### Searching crystals of two elements for a target longitudinal speed of sound

Which of 10 crystals of two elements has a longitudinal speed of sound of 4.97 km/s, within 0.20 km/s? The longitudinal speed of sound is calculated for one candidate at a time. The calculations use PBEsol in VASP 6.6.1. We start from known values. Earlier calculations give the mean nearest-neighbour distance of all candidates, listed here.

```
candidate   structure  mean nearest-neighbour distance (Å)
ScN         rock salt                               2.2363
ScOs2        P6_3/mmc                               2.6813
NbTe2       CdI2 type                               2.7824
SrCl2            Pnnm                               2.8723
Al2S3              Cc                               2.2260
GaP              Pa-3                               2.3242
Ag3Pb      Cu3Au type                               3.0061
ThBi        CsCl type                               3.3655
NbP         NiAs type                               2.5149
YP          rock salt                               2.8016
```

For crystals of two elements, earlier results link two properties. When the mean nearest-neighbour distance is larger, the longitudinal speed of sound is mostly lower. The search follows this trend.

First comes Ag3Pb. Its result is 3.15 km/s.

The value is too low. The next crystal, NbTe2, has a smaller mean nearest-neighbour distance: 2.7824 Å. It gives 3.26 km/s.

That is too low. So the next crystal should have a smaller mean nearest-neighbour distance. The choice is ScOs2, with a mean nearest-neighbour distance of 2.6813 Å. It gives 4.92 km/s.

This is the crystal we were looking for.